**A target density among crystals of two elements**

Which of 10 crystals of two elements has a density of 13.10 g/cm³, within 0.30 g/cm³? To find out, we run PBE calculations in SIESTA, one candidate per run. Each candidate comes with a known mean atomic mass:

| candidate | structure | mean atomic mass (u) |
|---|---|---|
| TiOs | CsCl type | 119.05 |
| Zn3As2 | Pn-3m | 69.20 |
| HfN | rock salt | 96.25 |
| LuN | P6_3/mmc | 94.49 |
| Mg3Sb2 | P-3m1 | 63.29 |
| GaN | wurtzite | 41.87 |
| CdO | zinc blende | 64.20 |
| LuTe | NiAs type | 151.28 |
| IrMo | WC type | 144.09 |
| HfC2 | P6/mmm | 67.50 |

Earlier results for crystals of two elements show that those with a higher mean atomic mass mostly have a higher density, so we use that to choose.

We start with CdO, whose density comes out as 6.27 g/cm³. The result lies below the target. The next candidate therefore has a higher mean atomic mass, namely TiOs at 119.05 u, and gives 13.27 g/cm³. This is the crystal that meets 13.10 g/cm³, and we stop.